### A crystal with the wanted density among crystals of space group C2/c that contain platinum

To find a density of 19.7 g/cm³ within 0.3 g/cm³ among 9 crystals of space group C2/c that contain platinum, we calculated the candidates one at a time with PET-OMat-S in UPET.

Here is the mean atomic mass of every candidate, known beforehand:

```
candidate  mean atomic mass (u)
LiAgPtH2                     62
VNiPt                       102
Ni3Pt                        93
In2PtBi2                    169
Pt4B3                       116
AuPt2                       196
Zr2PtSnS8                    63
PtP2                         86
AgAuPt                      167
```

The choice is guided by earlier results for crystals of space group C2/c that contain platinum, where the density is mostly higher when the mean atomic mass is higher.

A first calculation for Ni3Pt gives a density of 12.7 g/cm³. The result is below the target, so the next candidate should have a higher mean atomic mass. AgAuPt, with 167 u, comes out at 16.3 g/cm³. Too low. We move to a higher mean atomic mass and try AuPt2 (196 u), which gives 19.9 g/cm³. This is the crystal the search was after, found after three runs.